Using VASP 6.6.1 with PW91, mean nearest-neighbour distance is calculated candidate by candidate to find which of 13 crystals that contain scandium reaches 2.037 Å within 0.030 Å. Below, the candidates are listed with their known mean atomic mass.

```json
[
  {"candidate": "Sc2Al2InN5", "structure": "Imm2", "mean atomic mass (u)": 32.87},
  {"candidate": "ScAlO3", "structure": "C2/c", "mean atomic mass (u)": 23.99},
  {"candidate": "Ca2ScNbO6", "structure": "P4/mmm", "mean atomic mass (u)": 31.40},
  {"candidate": "ScAlO3", "structure": "cubic perovskite", "mean atomic mass (u)": 23.99},
  {"candidate": "ScHgC2", "structure": "P4/nmm", "mean atomic mass (u)": 67.39},
  {"candidate": "ScTe", "structure": "NiAs type", "mean atomic mass (u)": 86.28},
  {"candidate": "ScInSe3", "structure": "P6_3/mmc", "mean atomic mass (u)": 79.34},
  {"candidate": "LaLuYScO6", "structure": "R3", "mean atomic mass (u)": 54.37},
  {"candidate": "ScAlN2", "structure": "P-4m2", "mean atomic mass (u)": 24.99},
  {"candidate": "ScTaPb2O6", "structure": "Fm-3m", "mean atomic mass (u)": 73.63},
  {"candidate": "ScNbFe2Mo2", "structure": "Imm2", "mean atomic mass (u)": 73.58},
  {"candidate": "Cs2Sc2SO3", "structure": "R-3m", "mean atomic mass (u)": 54.47},
  {"candidate": "ScAlN2", "structure": "P4/mmm", "mean atomic mass (u)": 24.99}
]
```

For crystals that contain scandium, earlier results show that a higher mean atomic mass mostly goes with a larger mean nearest-neighbour distance. This trend guides the choice of the next candidate.

First in line is ScHgC2, with a mean nearest-neighbour distance of 1.842 Å. Next is ScInSe3, whose mean atomic mass of 79.34 u is higher. Its result is 2.685 Å. Following a straight line through the last two results points to a mean atomic mass of roughly 70.15 u. The nearest candidate, ScNbFe2Mo2 with 73.58 u, gives 2.637 Å. Combining the completed calculations with the search criterion places the mean atomic mass of the sought crystal between 67.39 u and 73.58 u. None of the untested candidates lies within this window. Among the crystals computed so far, ScHgC2 came closest, with 1.842 Å.